Which of 11 single layers has an ionisation energy of 4.650 eV, within 0.070 eV? We answer this by calculating one candidate at a time with SCAN in GPAW. Before these calculations, all structures were relaxed with PBE.

For each candidate, the band gap is known from previous calculations, as listed here.

| candidate | band gap (eV) |
|---|---|
| MnBiSbTe4 | 0.6 |
| Ge4Te3S | 0.9 |
| GeTe | 0.9 |
| InTe | 1.6 |
| WMoSe2S2 | 1.6 |
| Pt3Se4S2 | 1.8 |
| GeS | 2.0 |
| Ge2TeS | 1.1 |
| SnPbCl4 | 2.8 |
| Ge4TeS3 | 1.3 |
| InSe | 1.7 |

Among single layers, a larger band gap mostly goes with a higher ionisation energy, as earlier results show. We use this to choose which candidate to calculate.

The first calculation, for GeS, gives 5.372 eV. Since we are above the target, we move to a smaller band gap. InTe, at 1.6 eV, gives 5.623 eV. The result for InTe moved away from the target, against the rule of thumb. So the band gap is not all that counts. We continue the search. We are above the target and go to a smaller band gap: the calculation for Ge4Te3S, with a band gap of 0.9 eV, yields 4.452 eV. The result is below the target. We therefore choose a candidate with a larger band gap, namely Ge2TeS (1.1 eV), and obtain 4.461 eV. That is too low, so a crystal with a larger band gap is next: Ge4TeS3, with a band gap of 1.3 eV. It gives 4.612 eV. This is within tolerance: Ge4TeS3, with 4.612 eV (target 4.650 eV, five runs in total).